The aim here is to find the strain along [110] under uniaxial stress at which SnBi (rock salt) has a volume per atom of 31.34 Å³, to within 0.01 Å³, using PBE+D3(BJ) in CP2K 2026.2. We can run calculations at -1, 0, +1 and +2 %, and at no other settings.

A first calculation at 0 % yields 31.32 Å³.

So far the value is too low. Since stretching a crystal usually gives it more volume, the next run moves to the side that this points to, with +2 %, and gives 31.43 Å³.

The target is now enclosed by the results at 0 % and +2 %. Trying +1 %, which lies between them, gives 31.37 Å³.

The target of 31.34 Å³ falls in the gap between two neighbouring settings, 0 % and +1 %. Since neither result is within the tolerance, there is no setting to report. The best available is 0 %, which gives 31.32 Å³, and a linear estimate between the two places the target at about +0.4 %.